Candidates are taken from 13 crystals that contain sodium and calculated one by one with the unnamed plane-wave code at the PBEsol level, until one has a volume per atom within 1.00 Å³ of 13.90 Å³. The following table lists the known mean atomic mass of each candidate.

| candidate | structure | mean atomic mass (u) |
|---|---|---|
| Na3LiH4 | Pm-3m | 10 |
| Na2LiCuTe2 | P-6m2 | 62 |
| NaTlSn2I6 | P4/mmm | 123 |
| K3NaS2O8 | P-3m1 | 24 |
| K2Na3I5 | I4/mmm | 78 |
| NaPdPb | Fmmm | 112 |
| NaLiO2 | P3m1 | 15 |
| NaInS2 | Pna2_1 | 50 |
| CsNa3S2 | C2/m | 44 |
| NaLiCu2Se2 | Immm | 52 |
| Na2MnN2 | P-3m1 | 26 |
| Na5In3O4 | Cm | 44 |
| NaAg2 | cubic Laves | 80 |

For crystals that contain sodium, earlier results indicate that the volume per atom is mostly larger where the mean atomic mass is higher. Candidates are selected accordingly.

First calculated: NaAg2, with a volume per atom of 20.17 Å³. Since the value is above the target, Na2LiCuTe2 is chosen for its lower mean atomic mass (62 u). Result: 23.63 Å³. For Na2LiCuTe2, the deviation from the target increased despite the trend in mean atomic mass. The rule of thumb does not hold in every case. Since the value is above the target, Na2MnN2 is chosen for its lower mean atomic mass (26 u). Result: 13.38 Å³. This crystal fits the search, which ends after three runs.